## Selecting among films with (110) faces by electron affinity

Among 10 films with (110) faces, we seek one with an electron affinity of 3.479 eV, allowing a deviation of 0.090 eV. Each candidate is calculated separately with PBE, using GPAW.

Earlier calculations give the band gap of each candidate, and these values are listed in the following table.

| candidate | crystal structure | film | band gap (eV) |
|---|---|---|---|
| TiS2(110) | Pca2_1 | 12.7 Å | 0.6 |
| Na2BrF(110) | P4/mmm | 5.6 Å | 4.7 |
| Sc2Si2O7(110) | C2/m | 10.2 Å | 4.1 |
| ZrO2(110) | I4_1/amd | 5.7 Å | 3.9 |
| BiVO4(110) | I4_1/amd | 7.8 Å | 2.2 |
| BaTe(110) | rock salt | 17.5 Å | 1.3 |
| ZnSiP2(110) | I-42d | 17.2 Å | 0.9 |
| SiGe(110) | zinc blende | 11.9 Å, H-capped | 1.0 |
| Si7Se2S12(110) | – | 14 Å, Se at the surface | 2.1 |
| ZnTe(110) | zinc blende | 4.4 Å | 2.3 |

Earlier results for films with (110) faces show that those with a larger band gap mostly have a smaller electron affinity, and this guided the choice of candidates.

A first calculation, for Na2BrF(110), returns 2.177 eV. The result is too low. A crystal with a smaller band gap is chosen next, namely ZnTe(110), with 2.3 eV, and the calculation gives 3.072 eV. A straight line through the last two results puts the target at a band gap of about 1.2 eV. Of the candidates left, BaTe(110) comes closest, with 1.3 eV, and gives 2.621 eV. With BaTe(110), the result moved the wrong way despite the rule of thumb, so other factors besides the band gap play a part. The search is continued. To bring the value up, the search turns to TiS2(110), which has a smaller band gap of 0.6 eV. Its result is 4.986 eV. The last two results, joined by a straight line, point to a band gap of about 1.0 eV. Since SiGe(110) comes nearest among those left, with 1.0 eV, it is calculated next and gives 3.490 eV. This crystal is the one that was looked for, and the search stopped here.